Using PBE in VASP, I searched for the pressure that gives Mg2Ge (antifluorite) an entropy at 298 K of 28.61 J/(K·mol of atoms), within 0.10 J/(K·mol of atoms). I can give results for 0, 1.5, 3 and 4.5 GPa only, since these are the settings at which runs are possible.

My first run is at 0 GPa and yields 30.28 J/(K·mol of atoms). At the extreme setting used first, the computed value is too high. The remaining settings lie on a single side, and 3 GPa is taken next. It gives 28.63 J/(K·mol of atoms). This falls within the tolerance, so I ended the search.